We want to find the strain along [100] under uniaxial stress at which Ba2In2O5 (Ima2) has a uniaxial stress of −1.74 GPa, within 0.20 GPa. To find it, we use calculations with PET-OMat-S, carried out in UPET 0.3.1. Calculations are available only at the following settings: -2, -1, +1 and +2 %.

Our starting point is +2 %, which gives 1.55 GPa.

The value so far is too high. Since more stretching needs more tensile stress, the next setting should lie on the side this indicates, so we try +1 %. It gives 0.76 GPa.

A straight line through the last two runs reaches the target at about −2.2 %. The nearest available setting is −2 %, which gives −1.78 GPa.

The search therefore ends after three runs, since the result is within the tolerance.